Search for a target longitudinal speed of sound among crystals of two elements

This section identifies which of 11 crystals of two elements has a longitudinal speed of sound of 5.7 km/s, within 0.2 km/s. The longitudinal speed of sound is calculated for one candidate at a time with PBE in Quantum ESPRESSO 7.5. The candidates and their previously known mean atomic mass are as follows.

\begin{tabular}{lr}
\hline
candidate & mean atomic mass (u) \\
\hline
SrHg (CsCl type) & 144.1 \\
ZrC (zinc blende) & 51.6 \\
BePd (CsCl type) & 57.7 \\
NbO (Pm-3m) & 54.5 \\
Al2O3 (R-3c) & 20.4 \\
SnC (zinc blende) & 65.4 \\
CaF2 (fluorite) & 26.0 \\
Ga2Au (antifluorite) & 112.1 \\
MgO (rock salt) & 20.2 \\
ZnTe (rock salt) & 96.5 \\
HfO2 (rutile) & 70.2 \\
\hline
\end{tabular}

The choice of candidates rests on a trend seen in earlier results for crystals of two elements, where a higher mean atomic mass mostly comes with a lower longitudinal speed of sound.

The search begins with ZrC, whose longitudinal speed of sound comes out as 6.1 km/s. This is too high, so a crystal with a higher mean atomic mass is taken next: BePd, whose mean atomic mass is 57.7 u. It gives 5.6 km/s. With its result inside the tolerance, this crystal is the one sought, and no further candidates are examined.